Calculations with SevenNet-l3i5, performed in SevenNet, were used to establish at which pressure the mean nearest-neighbour distance of Sr2SnPbO6 (P4/mmm) came to 2.2148 Å within a tolerance of 0.0020 Å. Runs were possible only at the following settings: 0, 2, 4 and 6 GPa.

Starting at 0 GPa, the calculation gave a value of 2.2444 Å. The current value was too high, and because pressure usually brings the atoms closer together, the search turned to the side this implied. At 2 GPa the result was 2.2336 Å.

A linear estimate put the target at approximately 5.5 GPa. The closest setting that could be used was 6 GPa, where the result was 2.2135 Å. The value was within the tolerance, so the search concluded after three runs.

The runs described above are listed below in the order in which they were made.

\begin{tabular}{lr}
\hline
pressure (GPa) & mean nearest-neighbour distance (Å) \\
\hline
0 & 2.2444 \\
2 & 2.2336 \\
6 & 2.2135 \\
\hline
\end{tabular}